In this section, 15 crystals of space group Cm were searched for one with a minimum optical phonon frequency of 63.53 cm⁻¹ to within 2.00 cm⁻¹. The runs were made one after another with PBEsol in VASP.

For each candidate, the bulk modulus was available from previous calculations, as the table shows.

```json
[
  {"candidate": "Al2InSb2As", "bulk modulus (GPa)": 54.49},
  {"candidate": "AlGaIn4N6", "bulk modulus (GPa)": 154.00},
  {"candidate": "In2Se2S", "bulk modulus (GPa)": 24.26},
  {"candidate": "Ga5SbAs4", "bulk modulus (GPa)": 64.91},
  {"candidate": "Al2GaIn3As3P3", "bulk modulus (GPa)": 68.82},
  {"candidate": "KLaC2O6", "bulk modulus (GPa)": 37.06},
  {"candidate": "Al2InSbP2", "bulk modulus (GPa)": 67.72},
  {"candidate": "Sc2SiSnO7", "bulk modulus (GPa)": 122.79},
  {"candidate": "Al3GaSb3P", "bulk modulus (GPa)": 59.11},
  {"candidate": "NaPTeH2O3", "bulk modulus (GPa)": 21.51},
  {"candidate": "AlGa2SbP2", "bulk modulus (GPa)": 72.13},
  {"candidate": "Al2Ga3AsP4", "bulk modulus (GPa)": 82.72},
  {"candidate": "Mg2BeCdS4", "bulk modulus (GPa)": 64.40},
  {"candidate": "GaSb3P4", "bulk modulus (GPa)": 39.28},
  {"candidate": "Al2GaPN2", "bulk modulus (GPa)": 142.43}
]
```

Earlier results for crystals of space group Cm had shown that those with a higher bulk modulus mostly had a higher minimum optical phonon frequency, and this guided the choice. The first crystal calculated was KLaC2O6. Its minimum optical phonon frequency came out at 78.16 cm⁻¹. Since the result was too high, the search moved to NaPTeH2O3, a crystal with a lower bulk modulus of 21.51 GPa. Its value was 63.35 cm⁻¹. It was thus the crystal that had been looked for, with a result matching the target of 63.53 cm⁻¹.